The task is to find which of 10 films with (110) faces that contain carbon has a work function of 4.61 eV, within 0.05 eV. For this, the work function of one candidate after another is calculated with PBEsol, using GPAW 26.7.0. The mean nearest-neighbour distance of each candidate is known from earlier calculations and is listed in the following table.

| candidate | crystal structure | film | mean nearest-neighbour distance (Å) |
|---|---|---|---|
| TaC(110) | rock salt | 15.7 Å | 2.1791 |
| HfTa2C3(110) | – | 9 Å, Hf at the surface | 2.1831 |
| ZrVC2(110) | P4/mmm | 6.7 Å | 2.1172 |
| Hf2Ta5Nb3C10(110) | – | 11 Å, Hf at the surface | 2.1845 |
| Ta2VC3(110) | – | 9 Å, V at the surface | 2.1058 |
| HfTiC2(110) | P4/mmm | 4.5 Å | 2.1312 |
| TaNbC2(110) | P4/mmm | 6.7 Å | 2.1484 |
| TiC(110) | rock salt | 9.1 Å | 2.0778 |
| Si2C(110) | Imma | 7.6 Å | 1.7854 |
| Si3C(110) | Imm2 | 6.5 Å | 1.8619 |

From earlier results it is known that, for films with (110) faces that contain carbon, the work function is mostly smaller when the mean nearest-neighbour distance is larger. This rule, which is limited to films with (110) faces that contain carbon, is followed here. The search is started with TaNbC2(110). Its work function comes out as 3.57 eV. A smaller mean nearest-neighbour distance should bring the value up, so Si3C(110) is chosen, with 1.8619 Å. Its result is 4.65 eV. The crystal that was sought has thus been found.